We search 9 crystals of space group P6_3/mmc for one with a maximum atomic spin moment of 4.69 μB, allowing 0.10 μB either way. Each candidate is calculated on its own, with PBE+U in VASP 6.6.1. Before we start, it helps to look at the volume per atom of each candidate. These values come from earlier calculations:

```json
[
  {"candidate": "K3FeCo2F9", "volume per atom (Å³)": 14.90},
  {"candidate": "Rb3FeCo2F9", "volume per atom (Å³)": 15.54},
  {"candidate": "Ba3NiP2O9", "volume per atom (Å³)": 12.27},
  {"candidate": "Sr3Cr2MoO9", "volume per atom (Å³)": 12.73},
  {"candidate": "Cs3MnZn2F9", "volume per atom (Å³)": 16.97},
  {"candidate": "Rb2KMn3F9", "volume per atom (Å³)": 16.50},
  {"candidate": "Ba3NiOs2O9", "volume per atom (Å³)": 13.86},
  {"candidate": "Ba3CrRu2O9", "volume per atom (Å³)": 13.51},
  {"candidate": "Ba3CaV2O9", "volume per atom (Å³)": 14.62}
]
```

Earlier results tell us something useful about crystals of space group P6_3/mmc: when the volume per atom is larger, the maximum atomic spin moment is mostly larger as well. This guides which candidate we pick.

We start with K3FeCo2F9. Its maximum atomic spin moment comes out as 3.80 μB. Too low. So we look for a larger volume per atom and choose Rb2KMn3F9, at 16.50 Å³. Its result is 4.66 μB. So this is the crystal we were looking for, and the search stops here after two runs.